Here we ask which of 10 crystals of space group Pm-3m comes within 10 cm⁻¹ of a maximum zone-centre phonon frequency without LO shift of 384 cm⁻¹. Calculations with MACE-MPA-0 in MACE are run for one candidate after another.

The table below gives the volume per atom for each candidate, taken from earlier calculations.

| candidate | volume per atom (Å³) |
|---|---|
| Sc3InN | 17.9 |
| Co3HgC | 11.4 |
| Ta3WC4 | 11.0 |
| CaAl6 | 33.4 |
| Cu3HgC | 12.8 |
| Sr3GaO | 27.1 |
| SnPb3O | 26.1 |
| V3InN4 | 10.2 |
| TaNb3C4 | 11.4 |
| Hf3NbC4 | 12.3 |

Earlier results for crystals of space group Pm-3m show that those with a larger volume per atom mostly have a lower maximum zone-centre phonon frequency without LO shift. We use this to guide the choice among the candidates.

1. Our first calculation is for TaNb3C4, with a result of 534 cm⁻¹.
2. Too high. The next candidate should have a larger volume per atom, so we pick Sc3InN, with 17.9 Å³, and get 378 cm⁻¹.

This crystal matches the target of 384 cm⁻¹, so the search ends after two runs.